The task is to set the biaxial strain in the (001) plane so that the volume per atom of CeZrNi4 (F-43m) is 14.594 Å³, give or take 0.020 Å³. We use PET-OMat-S calculations in UPET 0.3.1. Only the following settings are possible for the runs: -3, -2, -1 and 0 %.

We start at 0 %. The result is 14.805 Å³.

The result was too high, so the setting had to change. From physics, stretching a crystal usually gives it more volume. This points to −2 %, which gave 14.581 Å³.

That is close enough to the target of 14.594 Å³. The search stops here.

An interpolation between the runs puts the exact value of 14.594 Å³ at about −1.88 %.